For GeO2 (rutile), we are looking for the thickness of a film with (100) faces that gives a mean nearest-neighbour distance of 1.876 Å within 0.002 Å. Each run is a PBE calculation in GPAW. Only 4.5, 6.7, 9 and 11.2 Å are open to us as settings for the runs.

We started at 6.7 Å and got 1.872 Å. This falls short of the target, and a single run gives no direction, so we added a run at 9 Å. The result is 1.877 Å. We are now within the tolerance of the target, so no further runs are needed. In total the search took two runs.